The task was to find the volume per atom at which the pressure of ZnO (rock salt) reached −4 GPa, within 3 GPa. This was answered with calculations using PBEsol in the unnamed plane-wave code. Runs were limited to 9.505, 10.21, 10.33 and 11.536 Å³, and the answer was sought among these settings only.

A first run was made at 10.21 Å³. It gave −9 GPa. So far the value had been too low. It is established that a smaller volume means a higher pressure, so 9.505 Å³ was chosen for the next run, and it gave 4 GPa. No setting met the requirement. The neighbouring settings 9.505 Å³ and 10.21 Å³ gave results on either side of −4 GPa, and both were outside the tolerance. 10.21 Å³ came closest, at −9 GPa, and linear interpolation placed the target at roughly 9.94 Å³.